Using MACE at the MACE-MPA-0 level, we search for the pressure that brings the mean nearest-neighbour distance of LiAgSi2B2 (P-3m1) to 2.2258 Å within 0.0020 Å. Within this study, simulations are restricted to 0, 1.5, 3, 4.5 and 6 GPa.

At 6 GPa, the initial calculation yields 2.1893 Å. Physical reasoning sets the next step: pressure usually brings the atoms closer together. As the value is too low, the search continues at 4.5 GPa and obtains 2.2024 Å. A straight line through the last two runs reaches the target near 1.8 GPa. The nearest available setting, 1.5 GPa, gives 2.2246 Å. This value is within the tolerance, and the search stops here after three runs.

The complete sequence of calculations is summarized in the following table, in order of execution.

| pressure (GPa) | mean nearest-neighbour distance (Å) |
|---|---|
| 6 | 2.1893 |
| 4.5 | 2.2024 |
| 1.5 | 2.2246 |